Exercise: find the strain along [0001] under uniaxial stress for which the volume per atom of Zr3P2S3 (P-62m) equals 18.91 Å³ to within 0.01 Å³. We use PBEsol, as implemented in GPAW. Runs are possible only at the settings -1.5, -1, -0.5 and 0 %.

We begin at 0 %. The result is 19.13 Å³. The value so far is too high. We know that stretching a crystal usually gives it more volume. This tells us which side to search. The next setting is -1 %, and it gives 18.98 Å³. We draw a straight line through the last two results. It meets the target near -1.47 %. We run at -1.5 %, the closest setting, and get 18.91 Å³. The result agrees with the target 18.91 Å³ within the tolerance. We stop after three runs.